# Reaching a target band gap in ZnS (wurtzite) by adjusting the thickness of a film with (10-10) faces

We want to find the thickness of a film with (10-10) faces at which ZnS (wurtzite) has a band gap of 3.94 eV, give or take 0.01 eV. To find it, we run GLLB-SC calculations in GPAW. The atomic positions and cell shapes were relaxed in advance, using PBEsol. The available settings are limited to 6.6, 9.8, 13.1 and 16.4 Å.

The first run, at 6.6 Å, gives 4.19 eV. The first run already used a setting at one end of the range, and its result came out too high. That leaves only the settings on one side, so the next run uses 9.8 Å, which gives 4.07 eV.

The step was in the right direction, so we keep going and run at 13.1 Å. The result is 3.99 eV. Still short of the target, though closer. Going further, to 16.4 Å, we obtain 3.94 eV. This is close enough to the target, and no further runs are needed.